PBE calculations in GPAW 26.7.0, done one candidate at a time, are used to find which of 11 films that contain germanium has a work function within 0.030 eV of 4.692 eV. For each candidate, the mean nearest-neighbour distance is available from earlier calculations:

```
candidate       crystal structure    film  mean nearest-neighbour distance (Å)
NiGe(001)                    Pnma   8.8 Å                               2.3632
LaIrGe3(100)                 I4mm   4.5 Å                               2.6291
ZrGe(100)                    Pnma  14.2 Å                               2.6917
NiPtGe2(010)               Pmc2_1  18.2 Å                               2.4204
CeNi2SiGe(100)               I4mm   4.1 Å                               2.3720
WMoSi2Ge2(110)               P4mm   7.0 Å                               2.5637
NiSiGe(110)          half-Heusler   7.9 Å                               2.3813
ZrTiGe2(11-20)              P-6m2   7.9 Å                               2.5837
PtGe(001)                    Pnma  12.3 Å                               2.5114
MoSiGe(001)                  Cmcm  11.6 Å                               2.5838
MnGe(001)                   P2_13   7.1 Å                               2.4511
```

For films that contain germanium, earlier results suggest that the work function is mostly smaller where the mean nearest-neighbour distance is larger. We use this as a guide.

We start with PtGe(001), which gives 4.570 eV.

Since the result is below the target, the next candidate should have a smaller mean nearest-neighbour distance. We choose NiPtGe2(010) (2.4204 Å), which gives 4.689 eV.

This crystal therefore meets the target of 4.692 eV, and the search is complete.